The target was a longitudinal speed of sound of 5.72 km/s, within 0.20 km/s, among 11 crystals that contain silicon. Each candidate was calculated separately with PBEsol in VASP. The mean atomic mass was already known for every candidate, as listed below.

```
candidate              mean atomic mass (u)
AlRu3Si2 (P-3m1)                         64
PdSi2 (I4/mcm)                           54
MgSiAs2 (P3m1)                           51
RuOsSi2 (P4/mmm)                         87
TaSiBi (P4/nmm)                         139
Si7Sn (P-43m)                            39
Ni4SiGeO8 (F-43m)                        33
CoPtSi (half-Heusler)                    94
Si3GeC4 (P-43m)                          26
TiSi (Cmmm)                              38
Si7GeC8 (F-43m)                          23
```

Earlier results for crystals that contain silicon had shown that those with a higher mean atomic mass mostly had a lower longitudinal speed of sound. This guided the choice of candidates.

The first candidate was TiSi, with a longitudinal speed of sound of 7.08 km/s. This was too high, so a crystal with a higher mean atomic mass came next: PdSi2, with 54 u. It gave 5.73 km/s. This crystal met the tolerance, and the search stopped after two runs.